At which isotropic strain does the volume per atom of Nb2O5 (C2/m) reach 13.88 Å³, to within 0.03 Å³? We answer this with PBE calculations in the unnamed plane-wave code. Runs are possible only at the following settings: -1.3, -0.98, -0.55 and 0 %.

We start at 0 % and obtain 14.35 Å³.

Our value is too high. It is known that a stretched lattice has more volume per atom. Following that, we try -0.98 % and obtain 13.93 Å³.

That moved toward the target but not far enough. The next run, at -1.3 %, gives 13.80 Å³.

There is no setting that works here. The target of 13.88 Å³ falls between the results for -1.3 % and -0.98 %, two neighbouring settings, and both miss it by more than the tolerance. -0.98 % is nearer, at 13.93 Å³. A straight-line estimate gives about -1.10 %.